To find the pressure that gives Ga2TeS (P4/mmm) a density of 5.93 g/cm³ within 0.02 g/cm³, I ran a series of PBEsol calculations with VASP. I could run the calculations only at the following settings: 0, 1, 2, 3 and 4 GPa.

At 0 GPa, the first calculation yielded 5.85 g/cm³. It is known that pressure raises the density. Because the current value was too low, this pointed to 2 GPa as the next setting, and the run there gave 6.02 g/cm³. The last two runs, joined by a straight line, point to about 0.9 GPa. I therefore calculated at 1 GPa and obtained 5.93 g/cm³. The result meets the target of 5.93 g/cm³ within the tolerance, which ended the search after three runs.